We sought which of 11 crystals of the NiAs type has a density of states at the Fermi level of 0.57 states/eV per atom, within 0.02 states/eV per atom, calculating the density of states at the Fermi level one candidate at a time with PBEsol in FLEUR. Prior to these calculations, all structures were relaxed with PBE. The mean atomic mass of each candidate, which was already known, is listed in the following table.

```
candidate  mean atomic mass (u)
MnSe                         67
RhSn                        111
CuSn                         91
CoSn                         89
SiSn                         73
MnS                          43
AuSn                        158
PtSn                        157
CoTe                         93
CdTe                        120
NiTe                         93
```

Earlier results for crystals of the NiAs type show that those with a higher mean atomic mass mostly have a lower density of states at the Fermi level. This guides the choice among the candidates.

A first calculation for PtSn gives 0.39 states/eV per atom. Since the result falls short of the target, we moved to a lower mean atomic mass and calculated CdTe (120 u), obtaining 0.26 states/eV per atom. This result for CdTe goes against the rule of thumb, moving away from the target, and so the mean atomic mass cannot be all that matters. As the result is too low, MnSe was taken next because of its lower mean atomic mass, 67 u, and it gives 0.55 states/eV per atom. The search therefore ends with this crystal, which is the one that was sought.